The question addressed here is at which share of In replaced by Al the lattice parameter b of GaIn3N4 (Cm) reaches 3.1239 Å, within 0.0200 Å, and calculations with the unnamed code at the r2SCAN level are used to answer it. Only the settings 0, 33.3, 66.7 and 100 % are accessible to the calculations, which restricts the comparison to these points.

Starting at 33.3 %, one obtains 3.3278 Å. Being too high, the value calls for a second run to find the direction, and at 100 % this yields 3.1254 Å. This value is within the tolerance of the target, so no further runs were needed, and the search was complete after two runs.